# Adjusting the strain along [010] under uniaxial stress to reach a set mean nearest-neighbour distance in Nb3MoN4 (Pmm2)

We sought the strain along [010] under uniaxial stress at which the mean nearest-neighbour distance of Nb3MoN4 (Pmm2) reaches 2.2358 Å to within 0.0020 Å, using PET-OMat-S calculations in UPET. Runs are available at 0, +1.5, +3 and +4.5 % and at no other settings.

The search started at 0 %, where the value obtained was 2.2125 Å. The value obtained so far was too low. Since stretching a crystal usually moves its atoms apart, the next run used +3 %, which gave 2.2298 Å. The last two results, joined by a straight line, point to about +4.0 %. A calculation at the nearest available setting, +4.5 %, gave 2.2393 Å. No setting met the tolerance. The target of 2.2358 Å lies between the results for +3 % and +4.5 %, which are neighbouring settings, but neither result is close enough. The nearer of the two is +4.5 %, with 2.2393 Å, and linear interpolation between them places the target at about +3.9 %.